This search looks for the biaxial strain in the (001) plane that gives Mg2ZnO3 (I4/mmm) a transverse speed of sound of 4.65 km/s, within 0.01 km/s. All runs use PBEsol in Quantum ESPRESSO. The available settings are 0, +0.75, +1.5 and +2.25 %, and no others can be run.

Our first run is at +1.5 %, with a result of 4.60 km/s. The value is too low, but one run does not show the direction. We try +2.25 % next and get 4.54 km/s. From a straight line through the last two points, the target should be at roughly +0.87 %. At +0.75 %, the nearest setting, we get 4.66 km/s. This is close enough to the target of 4.65 km/s, which ends the search after three runs.